We search among 12 crystals that contain tantalum for one with an effective electron mass of 0.37 mₑ within 0.06 mₑ, computing one candidate after the other with PBE in SIESTA 5.4.2. We take the crystal structures from an earlier relaxation with PBEsol.

The table below lists the band gap for each candidate, taken from earlier calculations.

```
candidate	structure	band gap (eV)
LaMg2TaO6	C2/m	3.173
ScTaO4	P-4m2	2.564
TaPb2BiO6	Fm-3m	0.618
Ta2O5	Pmmn	2.074
ScTa2AlO8	P2	3.512
LaMg2TaN4	I-4m2	0.366
LaTaSiGeO8	I-4m2	3.080
TaInC2	P6_3mc	0.761
LaYTa2O8	P2	3.912
CsLiTaNbO6	R3m	2.727
TaPb2BiO6	Amm2	1.563
K2TaNbO6	Pm	1.851
```

Earlier results for crystals that contain tantalum show that those with a larger band gap mostly have a larger effective electron mass. We use this to guide the choice.

1. The search begins with LaMg2TaO6 and obtains 0.58 mₑ.
2. Since the value is too high, we choose CsLiTaNbO6, with a smaller band gap of 2.727 eV, and obtain 1.05 mₑ.
3. With CsLiTaNbO6, the value moves the wrong way, which shows that the band gap is not the only factor. We keep searching. We need a smaller band gap and take TaPb2BiO6 (Amm2), with 1.563 eV. It returns 0.52 mₑ.
4. That is too high, so we take a crystal with a smaller band gap: TaInC2, with 0.761 eV. It gives 0.53 mₑ.
5. This result for TaInC2 departs from the target despite its band gap, so the rule of thumb has limits. The search goes on. We need a smaller band gap and take LaMg2TaN4, with 0.366 eV. It returns 0.23 mₑ.
6. Fitting a straight line to the last two results places the target at a band gap of about 0.550 eV. TaPb2BiO6 (Fm-3m), at 0.618 eV, is the closest of those left, and its result is 0.32 mₑ.

The result satisfies the target 0.37 mₑ, so the search ends here. It takes six runs.